## Search over pressure for a target lattice parameter a in CSO (R3m)

We asked at which pressure the lattice parameter a of CSO (R3m) reaches 5.5984 Å, to within 0.0500 Å, and answered this with HSE06+D3 calculations in VASP. The setting can take only the values 0, 2, 4, 6 and 8 GPa, and no other values were available for the calculations.

We started at 0 GPa, which gives 6.3584 Å. At this point the value is too high. It is known that pressure usually shortens the lattice parameters. Following this, we chose 2 GPa, which gives 5.8212 Å. The last step helped but was not large enough. A run further on, at 4 GPa, gives 5.5839 Å. This value is close enough to the target of 5.5984 Å, and no further runs are needed.